The goal is a density of 3.9 g/cm³, within 0.2 g/cm³. There are 12 crystals that contain silicon to choose from, and each is calculated with PBE in Quantum ESPRESSO only when needed.

The following table gives the mean atomic mass, which is known in advance for all candidates:

| candidate | structure | mean atomic mass (u) |
|---|---|---|
| NiRuSi3 | I4mm | 48.8 |
| VNiSi | half-Heusler | 45.9 |
| CdCo2Si | P4/mmm | 64.6 |
| Si2GeC | Pmn2_1 | 35.2 |
| ZrPd12Si3Ge2 | P-6 | 88.8 |
| Mg2SiO4 | P-3m1 | 20.1 |
| Si6GeSn | Amm2 | 45.0 |
| HfSiO4 | P-42_1m | 45.1 |
| Hf2SiGeO8 | C2/m | 48.8 |
| Zr2SiPb | Pmn2_1 | 104.4 |
| Si4Ge | R-3m | 37.0 |
| SiGe | P-6m2 | 50.4 |

Among crystals that contain silicon, earlier results show that a higher mean atomic mass mostly goes with a higher density. We use this to choose the next candidate.

As a first candidate, HfSiO4 gives 7.2 g/cm³. Too high. A lower mean atomic mass is needed, so Mg2SiO4 (20.1 u) is next, giving 3.1 g/cm³. With the value below the target, Si2GeC is chosen for its higher mean atomic mass of 35.2 u. It yields 3.9 g/cm³. Since the result lies within the tolerance, the search is over and this crystal is the one sought.